### Screening crystals that contain gold by volume per atom

Among 12 crystals that contain gold, we want one whose volume per atom is 16.1 Å³, within 0.1 Å³. The volume per atom comes from EAM calculations in LAMMPS 22 Jul 2025, one crystal at a time. For every candidate, the mean atomic mass is known in advance. Here it is.

```json
[
  {"candidate": "Cu9Au2Pt", "structure": "P-3m1", "mean atomic mass (u)": 97},
  {"candidate": "AlCu2Au", "structure": "Heusler", "mean atomic mass (u)": 88},
  {"candidate": "Au3Pt3W2", "structure": "P4mm", "mean atomic mass (u)": 193},
  {"candidate": "TiAg2Au", "structure": "P4/mmm", "mean atomic mass (u)": 115},
  {"candidate": "AuPd", "structure": "CsCl type", "mean atomic mass (u)": 152},
  {"candidate": "Ni3Au5", "structure": "P4mm", "mean atomic mass (u)": 145},
  {"candidate": "Au3Pt5", "structure": "I4/mmm", "mean atomic mass (u)": 196},
  {"candidate": "AlCuAu2", "structure": "I-4m2", "mean atomic mass (u)": 121},
  {"candidate": "FeCoAu", "structure": "Pmm2", "mean atomic mass (u)": 104},
  {"candidate": "AgAu7", "structure": "Pmmm", "mean atomic mass (u)": 186},
  {"candidate": "CoAgAu2", "structure": "C2/m", "mean atomic mass (u)": 140},
  {"candidate": "AgAu2Pd", "structure": "F-43m", "mean atomic mass (u)": 152}
]
```

This rule holds for crystals that contain gold in earlier results: if the mean atomic mass is higher, the volume per atom is mostly larger too. It guides the search.

For Ni3Au5, the first candidate, the volume per atom is 14.8 Å³.

This is too low. So we pick a crystal with a higher mean atomic mass: AgAu7, with 186 u. It gives 16.9 Å³.

The result is too high, so we go to a lower mean atomic mass. The next candidate is AuPd (mean atomic mass 152 u). We get 16.1 Å³.

So this crystal is the one we wanted. We stop.